The aim is to find, among 14 crystals that contain silicon, a crystal whose band gap is 1.876 eV to within 0.030 eV. Candidates are calculated one after another using PBEsol in PySCF 2.15.1. Prior to these calculations, all structures were relaxed using PBE. The table below gives the known mean atomic mass for every candidate.

| candidate | structure | mean atomic mass (u) |
|---|---|---|
| Si9Ge | I-4 | 32.54 |
| SiGe | P3m1 | 50.36 |
| Si5GeC6 | P3m1 | 23.76 |
| Si3Sn | P-4m2 | 50.74 |
| Si3Sn2C5 | P3m1 | 38.17 |
| SiSn | NiAs type | 73.40 |
| Si2GeC | P-4m2 | 35.20 |
| SiGe | wurtzite | 50.36 |
| Si2GeSn | Pm | 61.88 |
| RuSi | CsCl type | 64.58 |
| ZrSiC2 | P6_3mc | 35.83 |
| RuSi | zinc blende | 64.58 |
| WMoSi4 | Cmmm | 65.36 |
| W2MoSi6 | C222 | 70.24 |

Previous calculations on crystals that contain silicon show that a smaller band gap is mostly found together with a higher mean atomic mass. The next candidate is chosen with this in mind.

The first result, for ZrSiC2, is 0.608 eV. The value lies below the target. Moving to a lower mean atomic mass, the next choice is Si5GeC6 (mean atomic mass: 23.76 u), with the result 1.887 eV. Since the value is sufficiently close to the target of 1.876 eV, this is the crystal that was being looked for. The search required two runs.